Which biaxial strain in the (111) plane brings NbCr2 (cubic Laves) to the target volume per atom?

We want the biaxial strain in the (111) plane that brings the volume per atom of NbCr2 (cubic Laves) to 14.191 Å³, allowing 0.030 Å³ either way. Calculations with PBE in GPAW 26.7.0 settle this. The workflow supports runs at -2, -1, 0, +1 and +2 % and at no other settings.

We start at 0 %, which gives 13.933 Å³. With the value too low at this point, the physics helps: stretching a crystal usually gives it more volume. Following that, the next setting is +1 %, which gave 14.058 Å³. From a straight line through the two latest points, the target should lie near +2.1 %. At +2 %, the nearest available setting, we get 14.181 Å³. That is within the tolerance, so the search stops here.